## Screening of films that contain arsenic for electron affinity

The search seeks, among 11 films that contain arsenic, one with an electron affinity of 2.8 eV to within 0.1 eV, calculating each candidate in turn with SCAN in VASP. Before these calculations, the structures were relaxed with r2SCAN.

Earlier calculations provide the band gap for every candidate, as shown below.

```
candidate,crystal structure,film,band gap (eV)
In3SbAsP(010),Cm,6.5 Å,0.611
In2AsP(11-20),R3m,8.5 Å,1.296
CdGeAs2(110),I-42d,8.6 Å,0.744
CdSnAs2(110),I-42d,8.6 Å,0.776
Al5As3P2(100),I-4m2,7.9 Å,1.519
AlIn2As2P(010),Imm2,18.7 Å,1.192
KSn2AsBr2(11-20),P-6m2,6.3 Å,0.336
NaBeAs(11-20),P6_3/mmc,9.6 Å,1.914
AlGa2Sb2As(11-20),P3m1,4.2 Å,1.513
B3Sb2As(100),Imm2,7.2 Å,0.566
GaAlAs2(100),Pmn2_1,8.0 Å,1.347
```

In earlier results for films that contain arsenic, those with a larger band gap mostly showed a smaller electron affinity. Candidates are chosen with this in mind. The first candidate, In3SbAsP(010), gives an electron affinity of 4.4 eV. To lower the result, NaBeAs(11-20), with a larger band gap of 1.914 eV, is calculated next: 2.8 eV. The search ends here, as this crystal fulfils the requirement.